At which biaxial strain in the (0001) plane does the volume per atom of NaNdS2 (R-3m) come to 24.194 Å³, within 0.030 Å³? This is determined with PBE in the unnamed plane-wave code. Runs exist for -1, -0.5, 0, +0.5 and +1 % and for no other setting.

A first run at -0.5 % gives 24.338 Å³. The current value is too high, and stretching a crystal usually gives it more volume. Accordingly, -1 % is tried next and yields 24.190 Å³.

The result matches the target of 24.194 Å³ within tolerance, and no further runs are needed. An interpolation between the runs puts exactly 24.194 Å³ at about -0.986 %.